### Crystals of space group C2 that contain nitrogen screened by formation energy

The aim was to find which of 16 crystals of space group C2 that contain nitrogen had a formation energy of -0.8189 eV/atom, within 0.0600 eV/atom. The formation energy was calculated with PBEsol in Quantum ESPRESSO 7.5, one candidate at a time.

Earlier calculations had already given the volume per atom of every candidate. These values were as follows.

| candidate | volume per atom (Å³) |
|---|---|
| AlBN2 | 8.9 |
| Ga3In2N5 | 12.9 |
| Re2N3F3 | 12.6 |
| Ga5As3N2 | 17.3 |
| ZrTiNb4N6 | 10.5 |
| Ga3In2As2N3 | 16.8 |
| Ti5NbC2N2 | 11.5 |
| ZrSi2Ge3N8 | 11.2 |
| In5As3N2 | 22.1 |
| Ta2W2MoN5 | 10.2 |
| Hf5TiMo2N4 | 14.0 |
| YSc2AlN4 | 11.3 |
| YScN2 | 12.8 |
| Hf3Ti3Mo2N4 | 13.4 |
| Ga3In2As3N2 | 19.1 |
| HfSi3Ge2N8 | 10.9 |

In earlier results for crystals of space group C2 that contain nitrogen, those with a larger volume per atom had mostly shown a higher formation energy. The candidates were selected on this basis.

Calculation began with Ga3In2N5, whose formation energy came out at -0.3518 eV/atom. This was too high, so a crystal with a smaller volume per atom came next: Ta2W2MoN5, with 10.2 Å³. It gave -0.7836 eV/atom. With this result, the crystal that had been sought was found after two runs.